We searched among 9 crystals of space group I-42m for one with an effective electron mass of 0.69 mₑ, within 0.03 mₑ, calculating the effective electron mass with LDA in VASP for one candidate at a time. The geometries underlying these results were relaxed with r2SCAN in a preceding step.

The candidates and their band gap, taken from earlier calculations, are summarised in the following table.

| candidate | band gap (eV) |
|---|---|
| BaCaZr2O6 | 3.64 |
| K3TaO8 | 3.05 |
| Zn2AlAgTe4 | 0.90 |
| HfZnGa2N4 | 2.20 |
| Mg2AlAgS4 | 2.20 |
| ZrHf3O8 | 4.33 |
| Zn2AlAuTe4 | 0.58 |
| ZnGa2SnN4 | 0.75 |
| BaSrZr2O6 | 3.43 |

Since earlier results for crystals of space group I-42m show that a larger effective electron mass is mostly found where the band gap is larger, the search was directed accordingly. The search started with Mg2AlAgS4, whose effective electron mass comes out as 0.23 mₑ. As the value lies below the target, the search continued with BaSrZr2O6, which has a larger band gap of 3.43 eV and gives 0.69 mₑ. This crystal is therefore the one sought, and the search ended after two runs.